A strain normal to the plane of 0.836 %, within 0.200 %, was sought for Fe3Ni3Pt2 (Pmmm) by varying the biaxial strain in the (010) plane. All runs were performed with EAM in LAMMPS 22 Jul 2025. Results can be obtained at -1, -0.5, +0.5 and +1 %, and at no other settings.

The search was begun at −1 %, where 1.471 % was obtained. The result up to this point was too high. This, together with the fact that a crystal that is stretched in a plane usually gets thinner across it, led to −0.5 % being calculated next, and 0.745 % was obtained. This result is within the tolerance, so the search was concluded.